# NbSi6C7 (R3m): finding the right biaxial strain in the (0001) plane for a target density

We want the density of NbSi6C7 (R3m) at 3.66 g/cm³, within 0.01 g/cm³, and need the biaxial strain in the (0001) plane that gets us there. Method: CHGNet 0.3.0, program: the chgnet package. The available settings are limited to -1, 0, +1 and +2 %, and the answer must be sought among these.

First run at 0 %: 3.73 g/cm³. +2 % is the next setting to try, since the current value is too high and stretching a crystal usually lowers its density. It comes out at 3.66 g/cm³. That matches 3.66 g/cm³ within the tolerance. Search finished.